The pressure is varied until the lattice parameter b of Zn3AlPt3Sn (Amm2), calculated with PBE in VASP 6.6.1, lies within 0.01 Å of 7.21 Å. Calculations are available only at 0, 3, 6 and 12 GPa.

Starting at 0 GPa, the value is 7.32 Å. 6 GPa comes next and gives 7.21 Å. It was chosen because the value so far is too high and pressure usually shortens the lattice parameters. This is within the tolerance, so the search ends after two runs.